Which of 12 films that contain silicon has an ionisation energy of 4.685 eV, within 0.100 eV? I calculate the ionisation energy with r2SCAN in VASP, one candidate at a time. All calculations start from structures relaxed with another method, PBEsol. The table below lists the band gap of each candidate, taken from earlier calculations.

```
candidate       crystal structure                    film  band gap (eV)
Si2GeSnC2(010)                 Cm                   3.4 Å           1.58
NbSi2C3(11-20)               P3m1                   6.3 Å           0.23
NaAlSi(100)                     –  8 Å, Al at the surface           0.19
Si3N4(0001)                     –   7 Å, N at the surface           2.36
LaSi(010)                    Pnma                   4.0 Å           0.41
TiSiC2(11-20)                P3m1                   6.5 Å           1.06
Si3Ge(11-20)                 P3m1         7.7 Å, H-capped           1.93
Si5Se2O8(001)                   –  9 Å, Se at the surface           2.86
Al2SiGeO7(010)                 Cm                  11.8 Å           3.60
MgSiN2(11-20)                 R3m                   9.2 Å           1.97
SiGe2(11-20)                 P3m1         7.9 Å, H-capped           1.48
Si2Ge3C(010)                   Cm                   3.6 Å           0.90
```

To pick candidates, I rely on what earlier results show for films that contain silicon: those with a larger band gap mostly have a higher ionisation energy.

For NaAlSi(100), the first candidate, I get an ionisation energy of 3.376 eV. This is too low, so I take a crystal with a larger band gap next: SiGe2(11-20), whose band gap is 1.48 eV. It gives 4.682 eV. This is the crystal I was looking for, so the search ends after two runs.